For AlAs (zinc blende), the mean nearest-neighbour distance depends on the biaxial strain in the (001) plane. We look for the setting that gives 2.4546 Å, within 0.0010 Å, using AM05 in Quantum ESPRESSO 7.5. Runs can only be made at -3, -2, -1 and 0 %.

The search begins at 0 %, and this run gives 2.4635 Å.

Here the result is too high. Since stretching a crystal usually moves its atoms apart, we can tell where to look rather than guess. The next run uses -1 %, and it yields 2.4551 Å. The result lies within the tolerance, so no further runs are needed.